To find the pressure at which LaAuGe (P6_3mc) has a volume per atom of 23.355 Å³ (within 0.030 Å³), I ran a series of r2SCAN calculations in the unnamed code. Calculations can only be run at the following settings: 0, 0.5, 1, 1.5 and 2 GPa.

At 0 GPa, the calculation gives 23.925 Å³. At this point the result is too high. It is known that pressure lowers the volume per atom, so the search moves to 1 GPa. This gives 23.632 Å³. Linearly, the target would be reached at about 1.95 GPa. The nearest setting available is 2 GPa, and it yields 23.361 Å³. That is close enough to the target of 23.355 Å³, and the search concludes after three runs.